**Picking out one of the crystals that contain tin by its transverse speed of sound**

This search asks which of 9 crystals that contain tin reaches a transverse speed of sound of 2.0 km/s, within 0.1 km/s. We use PET-OMat-S in UPET 0.3.1 and calculate one candidate at a time. For each candidate, the mean nearest-neighbour distance is known from previous calculations. These values are collected here.

```
candidate,structure,mean nearest-neighbour distance (Å)
Si3Ge2Sn2PbC4,P1,2.07
Co3W3Si2GeSn,Pm,2.35
InNiAuSn,P3m1,2.65
Ni5AuSn6,R-3,2.58
CoNiAu2Sn4,P2/m,2.64
HfCuSn,P-62m,2.73
CsRb3Au7Sn2,R3m,2.98
NiCuAuSn,Pmm2,2.67
Mg3SnPb2Se6,C2/m,2.86
```

Earlier results for crystals that contain tin show that those with a larger mean nearest-neighbour distance mostly have a lower transverse speed of sound. We used this to guide our choice of candidates.

We start with Si3Ge2Sn2PbC4. Its transverse speed of sound is 2.5 km/s.

We need to bring the value down, so the next crystal should have a larger mean nearest-neighbour distance. We pick Co3W3Si2GeSn (2.35 Å) and get 2.2 km/s.

A straight line through the last two results puts the target at a mean nearest-neighbour distance of about 2.54 Å. Of the candidates left, Ni5AuSn6 comes nearest, with 2.58 Å, and it gives 2.0 km/s.

This crystal is therefore the one we set out to find, with 2.0 km/s as the target, and no further candidates needed checking.